## Minimum direct gap across crystals that contain aluminium: locating a target value

The question is which of 10 crystals that contain aluminium has a minimum direct gap of 3.0 eV, within 0.2 eV. The minimum direct gap is calculated with LDA in GPAW 26.7.0, one candidate at a time. Before these calculations, the geometries were relaxed with PBEsol.

Known values of mean atomic mass for the candidates are as follows.

```
candidate,mean atomic mass (u)
AlIn4As2P3 (Cm),72.9
YAl3O6 (R3),26.6
AlInS3 (P6_3/mmc),47.6
Al3InO6 (Cm),29.2
GaAlP2 (P3m1),39.7
Lu2YAlO6 (R32),56.2
AlHO2 (Pmn2_1),15.0
BaTiAl2O6 (P4/mmm),33.5
Ga3AlN4 (P-43m),36.5
AlGaO3 (R-3c),28.9
```

For crystals that contain aluminium, earlier results link a higher mean atomic mass with a smaller minimum direct gap in most cases, which indicates where to look next.

AlInS3 comes first and gives 1.0 eV. The value is too low, which points to a lower mean atomic mass. The next candidate, Al3InO6 at 29.2 u, gives 1.7 eV. A value that is too low calls for a lower mean atomic mass, so AlHO2, whose mean atomic mass is 15.0 u, is calculated next, giving 6.0 eV. A straight line through the last two results puts the target at a mean atomic mass of about 24.9 u. Of the remaining candidates, YAl3O6 comes nearest with 26.6 u and gives 5.0 eV. The value is too high, which points to a higher mean atomic mass. The next candidate, AlGaO3 at 28.9 u, gives 3.0 eV. This crystal meets the target of 3.0 eV, so the search ends after five runs.